A substitution energy of 1.3 eV, to within 0.2 eV, is sought among 11 bismuth-doped crystals. One candidate at a time is calculated with SevenNet-l3i5 in SevenNet 0.13.0. The table below lists the candidates together with their change in volume per atom, as obtained in earlier calculations.

| candidate | crystal structure | defect | change in volume (%) |
|---|---|---|---|
| SnPbTeS | R3m | Bi-doped, cell of 28 atoms | 0.056 |
| Hf3N4 | I-43d | Bi-doped, cell of 28 atoms | 3.608 |
| SrMg2FeH8 | P-3m1 | Bi-doped, cell of 36 atoms | 4.880 |
| ZnCu2SiSe4 | I-4 | Bi-doped, cell of 32 atoms | 3.617 |
| MgGeP2 | I-42d | Bi-doped, cell of 40 atoms | 1.777 |
| CdSnO3 | Pnma | Bi-doped, cell of 40 atoms | 2.086 |
| HfGeO4 | P6_3mc | Bi-doped, cell of 36 atoms | 4.185 |
| ZnCd2HgTe4 | P3m1 | Bi-doped, cell of 32 atoms | 0.424 |
| TaMoCN | P3m1 | Bi-doped, cell of 32 atoms | 3.019 |
| Ga2SbAs | Pmm2 | Bi-doped, cell of 24 atoms | 2.818 |
| Li2PtSb | F-43m | Bi-doped, cell of 32 atoms | 0.914 |

The choice is guided by earlier results for bismuth-doped crystals, in which the substitution energy is mostly higher where the change in volume per atom is larger.

The search is begun with Bi-doped Ga2SbAs, for which 0.9 eV is obtained. Too low a value calls for a larger change in volume per atom, and Bi-doped Hf3N4, with 3.608 %, is calculated next, yielding 7.0 eV. A straight line through the last two results puts the target at a change in volume per atom of about 2.870 %. Of the candidates left, Bi-doped TaMoCN comes nearest, at 3.019 %. It gives 5.6 eV. On the basis of the results obtained and the rule by which the search was guided, the wanted crystal is expected to have a change in volume per atom between 2.818 % and 3.019 %. No untried candidate falls within this range, and the search is therefore closed without a match. The closest result, 0.9 eV, was obtained for Bi-doped Ga2SbAs.